## Which of the crystals of space group R3m that contain phosphorus reaches a chosen maximum zone-centre phonon frequency without LO shift

The task is to find, among 11 crystals of space group R3m that contain phosphorus, a crystal with a maximum zone-centre phonon frequency without LO shift of 458.8 cm⁻¹ within 30.0 cm⁻¹. We use PET-MAD-S 1.6 in UPET and treat the candidates one by one. For each candidate, the mean nearest-neighbour distance is already known from previous calculations. The table collects these values.

| candidate | mean nearest-neighbour distance (Å) |
|---|---|
| Ga5As2P3 | 2.381 |
| In5As4P | 2.615 |
| B4Sb2PN | 1.926 |
| Zn2Pb2As3P | 2.524 |
| Al4As3P | 2.425 |
| B5P2N3 | 1.648 |
| Ga4Sb2PN | 2.307 |
| In4Sb2PN | 2.510 |
| In4Sb2AsP | 2.658 |
| Al4Sb2PN | 2.307 |
| InBP2 | 2.127 |

The choice of the next candidate follows a trend seen in earlier results for crystals of space group R3m that contain phosphorus: a larger mean nearest-neighbour distance mostly comes with a lower maximum zone-centre phonon frequency without LO shift.

We begin with B4Sb2PN, which gives 957.9 cm⁻¹. The value lies above the target. We therefore choose Al4As3P, with a larger mean nearest-neighbour distance of 2.425 Å, and obtain 439.5 cm⁻¹. The result meets the target of 458.8 cm⁻¹, so this crystal is the one sought.